**Tuning the minimum direct gap of Al2InSb3 (P3m1) by strain along [0001] under uniaxial stress**

The strain along [0001] under uniaxial stress at which Al2InSb3 (P3m1) has a minimum direct gap of 1.42 eV (tolerance 0.01 eV) is determined from a series of GLLB-SC calculations with GPAW. The crystal structures were relaxed beforehand with PBEsol. Calculations are available only at -0.5, 0, +0.5 and +1 %.

At −0.5 %, the calculation yields 1.51 eV. Run 1 was placed at a boundary setting and returned a value above the target. All remaining candidates lie on one side of it. The next run, at 0 %, returned 1.47 eV. The straight line through the previous two results meets the target at roughly +0.62 %, so the next run is at +0.5 %, the closest setting available. It gives 1.42 eV. The deviation from the target 1.42 eV is within the tolerance, so the search stops here.